### Search of crystals of three elements for a specified value of band gap

Calculations with PBE in SIESTA are carried out on 12 crystals of three elements, one at a time, to find one with a band gap of 5.11 eV, within 0.10 eV. The geometries were taken from an earlier relaxation carried out with PBEsol. The mean atomic mass is already known for each candidate and is listed in the following table.

```
candidate          mean atomic mass (u)
NaLaS2 (I4_1/amd)                    57
AlCoCu (Pmmm)                        50
YAlO3 (R-3c)                         33
Ga4Te3Se3 (C2)                       90
Sc3InN4 (Fmmm)                       38
CoNiCu (P3m1)                        60
TiAl2Co2 (I4mm)                      44
ScGa3O6 (R-3)                        35
Mg2SnO4 (spinel)                     33
Al4SbAs3 (R3m)                       57
Si7Ge3Sn4 (R3m)                      64
LaNbO4 (C2/c)                        49
```

In earlier results for crystals of three elements, those with a higher mean atomic mass have mostly shown a smaller band gap. The search makes use of this relation when selecting candidates.

The first calculation is carried out for Al4SbAs3 and yields a band gap of 0.74 eV. This is too low, so a crystal with a lower mean atomic mass is chosen next: YAlO3, with a mean atomic mass of 33 u. It gives 5.11 eV. This crystal is therefore the one sought, and the search ends after two runs.